**Finding the pressure that gives Li2LaIn (Heusler) a chosen mean nearest-neighbour distance**

Here we search for the pressure that gives Li2LaIn (Heusler) a mean nearest-neighbour distance of 3.021 Å, to within 0.002 Å. The calculations are done with PBEsol, using Quantum ESPRESSO 7.5. Only the following settings are open to us for calculations: 0, 0.5, 1 and 2 GPa. Any answer must come from one of these.

The search starts at 2 GPa, where the result is 3.001 Å. At this point the result is too low. Here a basic fact helps us: pressure usually brings the atoms closer together. Following it, we choose 1 GPa for the next run and obtain 3.022 Å. This is close enough to the target of 3.021 Å, so the search ends after two runs.